# Search over biaxial strain in the (001) plane for a given density of CuAg2Sn (Pmm2)

The runs below seek the biaxial strain in the (001) plane at which CuAg2Sn (Pmm2) has a density of 9.87 g/cm³, within 0.01 g/cm³. All of them were carried out with PBEsol in VASP 6.6.1. Because runs are possible only at -1.6, -0.8, 0, +0.8 and +1.6 %, any setting outside this list lies beyond what the data set can address.

At 0 %, the starting point, the calculation yields 9.82 g/cm³.
The value so far was too low, and since stretching a crystal usually lowers its density, the search moved to -1.6 %, which gave 9.91 g/cm³.
A straight line through the last two runs reaches the target at about -0.89 %. The nearest available setting is -0.8 %, and the run there gives 9.87 g/cm³.
The target is reached at -0.8 %, with 9.87 g/cm³. This took three runs in all.